Calculations with r2SCAN, performed in the unnamed plane-wave code, were used to establish at which biaxial strain in the (001) plane the maximum zone-centre phonon frequency without LO shift of Sr2Ti2Sb2OF2 (I4/mmm) came to 410 cm⁻¹ within a tolerance of 4 cm⁻¹. No settings other than 0, +0.75, +1.5 and +2.25 % could be used for the runs.

The search began at 0 %, where the result was 471 cm⁻¹. Because the opening run sat at an extreme of the range and its result exceeded the target, the search continued from the one side left open. Setting +1.5 % was tried next and yielded 411 cm⁻¹. This value satisfied the tolerance set for the target, and the search finished after two runs in total.